## Search over pressure for a chosen mean nearest-neighbour distance of SnC (zinc blende)

The mean nearest-neighbour distance of SnC (zinc blende) depends on the pressure, and PET-OMat-S runs in UPET 0.3.1 are used to find where it reaches 2.148 Å, within 0.003 Å. Runs are available only at the following settings: 0, 4, 8 and 12 GPa.

Starting at 0 GPa, the run returns 2.200 Å. It is known that pressure usually brings the atoms closer together. As the value so far is too high, 4 GPa is the appropriate next setting. It yields 2.178 Å. From the last two runs, a linear estimate places the target at about 9.5 GPa. At 8 GPa, the nearest setting available, the result is 2.158 Å. The last step was in the right direction but short of the target. The run at 12 GPa yields 2.141 Å. Between 8 GPa and 12 GPa the result passes the target of 2.148 Å, but both values stay outside the tolerance and no further setting is available. The best result is 2.141 Å, at 12 GPa. A straight line through the two results reaches the target at about 10.4 GPa.